## Search over share of As replaced by P for a target longitudinal speed of sound of AlGa4SbAs4 (Cm)

The question addressed is at which share of As replaced by P the longitudinal speed of sound of AlGa4SbAs4 (Cm) reaches 5.05 km/s, within 0.03 km/s. This is answered by SevenNet-l3i5 calculations in SevenNet 0.13.0. Calculations can be carried out only at the following settings: 25, 50, 75 and 100 %.

A first run was made at 100 %, giving 5.32 km/s.

As the value from the first run, made at the edge of the available settings, was too high, only settings on one side are left to be considered. The run with 75 % gives 5.07 km/s.

The tolerance is met, so the search is ended here.